## Tuning the volume per atom of SiO2 (rutile) by biaxial strain in the (001) plane

This study addressed the biaxial strain in the (001) plane required for a volume per atom of 8.12 Å³ in SiO2 (rutile), within 0.04 Å³. The volume per atom was calculated with PBE+D3(BJ) using SIESTA 5.4.2. Only the settings -3, -1.5, 0, +1.5 and +3 % were available for the calculations.

The starting point was 0 %, with a result of 7.97 Å³.

Because stretching a crystal usually gives it more volume and the last result was too low, the search proceeded to +3 %. This run gave 8.34 Å³.

Drawing a straight line through the last two points gave an estimate of about +1.2 %. The nearest available setting was +1.5 %, which gave 8.15 Å³.

This met the target of 8.12 Å³ within the tolerance, completing the search after three runs.

The following table records every run described above, in chronological order.

| strain (%) | volume per atom (Å³) |
|---|---|
| 0 | 7.97 |
| 3 | 8.34 |
| 1.5 | 8.15 |